To find the strain along [0001] under uniaxial stress that brings the band gap of GaAlN2 (P3m1) to 2.84 eV (tolerance 0.01 eV), we ran a series of MS2 calculations in GPAW. Only the settings -1, 0, +1 and +2 % are accessible in the present set of runs.

The first run, at 0 %, gives 2.75 eV.
This is too low. Since one run does not show which direction to take, a second run was made at +1 %, giving 2.65 eV.
From a straight line through the two most recent points, the target lies at roughly −0.9 %. At −1 %, the closest setting available, we obtain 2.84 eV.
The result agrees with the target of 2.84 eV within the tolerance, so the search stopped here.

All calculations from this search appear in the following table, in the order in which they were run.

| strain (%) | band gap (eV) |
|---|---|
| 0 | 2.75 |
| 1 | 2.65 |
| −1 | 2.84 |